At which strain along [100] under uniaxial stress does Ba2SrTi3O9 (Cmmm) have a density of 5.67 g/cm³? A deviation of up to 0.01 g/cm³ is accepted. The search uses r2SCAN calculations run in VASP. No runs can be made at settings other than -2.4, -1.2, 0, +1.2 and +2.4 %.

The first run is made at 0 %. It gives 5.75 g/cm³.

The last result was too high. It follows from physics that stretching a crystal usually lowers its density. The search accordingly proceeds to +2.4 %. The run gives 5.67 g/cm³.

The target of 5.67 g/cm³ is met within the tolerance. The search stops here.